The aim is to find, among 11 crystals of space group Cmc2_1, one with an effective hole mass of 0.130 mₑ, within 0.020 mₑ. Candidates are calculated one after the other with r2SCAN in the unnamed code.

Earlier calculations give the band gap of each candidate:

```json
[
  {"candidate": "Sr2ZnAsP", "band gap (eV)": 0.9},
  {"candidate": "MgCd2Se3", "band gap (eV)": 1.8},
  {"candidate": "Al3As2P", "band gap (eV)": 2.2},
  {"candidate": "Si2Ge3Sn", "band gap (eV)": 0.5},
  {"candidate": "In3As2P", "band gap (eV)": 0.4},
  {"candidate": "Ga2BP3", "band gap (eV)": 1.4},
  {"candidate": "Ag2SiTe3", "band gap (eV)": 0.8},
  {"candidate": "ZnCd2Te3", "band gap (eV)": 1.4},
  {"candidate": "Ga3As2P", "band gap (eV)": 1.3},
  {"candidate": "Ge2As2O", "band gap (eV)": 1.1},
  {"candidate": "Li2SiO3", "band gap (eV)": 6.1}
]
```

Earlier results for crystals of space group Cmc2_1 show that those with a larger band gap mostly have a larger effective hole mass. This guides the choice of candidates.

The search starts with Sr2ZnAsP, which gives 0.349 mₑ.

Too high. A crystal with a smaller band gap is chosen, In3As2P (0.4 eV), and gives 0.095 mₑ.

A straight line through the last two results puts the target at a band gap of about 0.5 eV. Of the remaining candidates, Si2Ge3Sn comes nearest (0.5 eV) and gives 0.140 mₑ.

The crystal meets the criterion, so no further candidate is needed. Total: three runs.